Of 8 crystals of space group Pm-3m that contain nitrogen, the aim was to identify one with a formation energy of -1.89 eV/atom, to within 0.09 eV/atom. The formation energy was obtained with vdW-DF-C09 in SIESTA 5.4.2, candidate by candidate.

Values of the volume per atom for all candidates came from earlier calculations and are shown below.

| candidate | volume per atom (Å³) |
|---|---|
| Ti3CrN4 | 9.19 |
| Ti3NbN4 | 9.73 |
| Fe4N | 10.30 |
| ZrTi3N4 | 10.13 |
| Mn4N | 10.11 |
| HfTi3N4 | 10.00 |
| Ni4N | 10.01 |
| Ga4N | 16.53 |

For crystals of space group Pm-3m that contain nitrogen, a larger volume per atom had mostly coincided with a higher formation energy in earlier results, so candidates were selected with this in mind.

Starting with Fe4N, the formation energy was found to be -0.20 eV/atom.

Since the result was too high, the next candidate was chosen with a smaller volume per atom. This was Ti3CrN4 (9.19 Å³), which gave -1.95 eV/atom.

With this result the crystal being looked for had been found, after two runs.